At what strain along [111] under uniaxial stress does the density of PbSe (rock salt) come to 8.436 g/cm³, to within 0.006 g/cm³? I looked for it with PBEsol, run in VASP. At the moment the only settings I can compute are -3.6, -2.4, -1.2 and 0 %.

The first run, at -3.6 %, gives 8.452 g/cm³.

Right now the value is too high. Since stretching a crystal usually lowers its density, I moved to -2.4 %. The value there is 8.422 g/cm³. So there is no setting that works. 8.436 g/cm³ lies between what -3.6 % and -2.4 % give, and they are adjacent. Both results are outside the tolerance. Of the two, -2.4 % is closer at 8.422 g/cm³. A straight-line estimate gives about -3.0 % for the target.